**Screening crystals of the NiAs type for a required Fermi velocity**

This search covers 12 crystals of the NiAs type. The goal is a Fermi velocity of 3.70 ×10⁵ m/s within 0.10 ×10⁵ m/s, and candidates are calculated one after another using LDA in CP2K 2026.2. Structural relaxation was done separately, with PBE, ahead of the calculations reported here.

We already have the mean atomic mass for all candidates, as listed here.

<table>
<tr><th>candidate</th><th>mean atomic mass (u)</th></tr>
<tr><td>MoP</td><td>63.46</td></tr>
<tr><td>FeO</td><td>35.92</td></tr>
<tr><td>CrSe</td><td>65.48</td></tr>
<tr><td>VN</td><td>32.47</td></tr>
<tr><td>MoN</td><td>54.98</td></tr>
<tr><td>MoC</td><td>53.98</td></tr>
<tr><td>NiAs</td><td>66.81</td></tr>
<tr><td>MnAs</td><td>64.93</td></tr>
<tr><td>CrP</td><td>41.48</td></tr>
<tr><td>MoAs</td><td>85.44</td></tr>
<tr><td>CrSb</td><td>86.88</td></tr>
<tr><td>CrAs</td><td>63.46</td></tr>
</table>

Earlier results for crystals of the NiAs type show that those with a higher mean atomic mass mostly have a higher Fermi velocity. We use this to guide the choice of the next candidate.

1. The calculation for MoP, our first candidate, returns 5.89 ×10⁵ m/s.
2. Since the value is too high, the next choice is FeO, whose mean atomic mass of 35.92 u is lower. It yields 1.61 ×10⁵ m/s.
3. The last two results, joined by a straight line, indicate a mean atomic mass of about 49.37 u. The next candidate is therefore MoC, whose mean atomic mass of 53.98 u is closest, and the calculation gives 3.66 ×10⁵ m/s.

That meets the requirement, and this crystal is the one the search was after. The search took three runs.